## Finding a given minimum direct gap among crystals of three elements

Goal: a minimum direct gap of 4.3 eV, within 0.2 eV, among 10 crystals of three elements. Method RS-DDH, program VASP 6.6.1, one crystal per run. Geometry from a prior relaxation with r2SCAN. Known mean atomic mass for all candidates:

| candidate | structure | mean atomic mass (u) |
|---|---|---|
| BaTiO3 | Amm2 | 46.64 |
| Al3As2P | I-4m2 | 43.63 |
| Mg3Zn2O5 | Immm | 28.37 |
| Cd3HgTe4 | P3m1 | 131.03 |
| AlInP2 | Pmn2_1 | 50.94 |
| Cd3HgSe4 | P3m1 | 106.71 |
| LaTaO4 | Cmc2_1 | 63.98 |
| NbRhPb | half-Heusler | 134.34 |
| ScTaO4 | Cmc2_1 | 48.32 |
| LuTaO4 | Cmc2_1 | 69.99 |

The choice of candidates relies on earlier results for crystals of three elements, in which a higher mean atomic mass has mostly come with a smaller minimum direct gap. Start with Cd3HgSe4: 0.9 eV. This is too low, so the next candidate has a lower mean atomic mass: BaTiO3, with 46.64 u. It gives 4.4 eV. BaTiO3 reaches 4.4 eV, which meets the target. Two runs in total.